This search looks for the biaxial strain in the (100) plane that brings the volume per atom of Nb3AsP2 (C2) to 16.86 Å³, within 0.03 Å³, using r2SCAN in the unnamed plane-wave code. The settings open to us are limited to 0, +0.8, +1.6 and +2.4 %.

Starting at +0.8 %: 16.68 Å³. Next run: +2.4 %, chosen because the value is too low and stretching a crystal usually gives it more volume. It gives 17.05 Å³. Following a straight line through the last two runs, about +1.58 % should hit the target. At +1.6 %, the nearest setting available, the result is 16.86 Å³. The search ends with this run, as the result lies within the tolerance.